Calculations with LDA, performed in the unnamed plane-wave code, are used to locate the biaxial strain in the (110) plane at which Ba2SrCaTi4O12 (I4/mmm) has a density of 5.65 g/cm³, within 0.01 g/cm³. Within this study, a crystal can be computed at -2, -1, 0, +1 and +2 % only.

An initial run is made at 0 %, and it gives 5.58 g/cm³.

It is well established that stretching a crystal usually lowers its density. As the current result was too low, the setting −1 % was the sensible next choice, and it returned 5.65 g/cm³.

The value is acceptably close to 5.65 g/cm³, and no further runs are required.